The band gap of Ga2O3 (Cmcm) should reach 1.54 eV within 0.01 eV. The pressure is varied to find the point. Method: PBEsol, program: the unnamed code. The choice is limited to -2, -1, 0, 0.3, 0.7, 1.5, 3, 5, 7.5 and 10 GPa. Runs at other settings are not possible.

The first run is at 0.3 GPa. It gives 1.49 eV. The value lies below the target. A second run at 5 GPa should show the direction. It gives 1.67 eV. Drawing a straight line through the two latest runs points to about 1.61 GPa. So the next run is at 1.5 GPa, which gives 1.54 eV. This is close enough. The search is complete after three runs.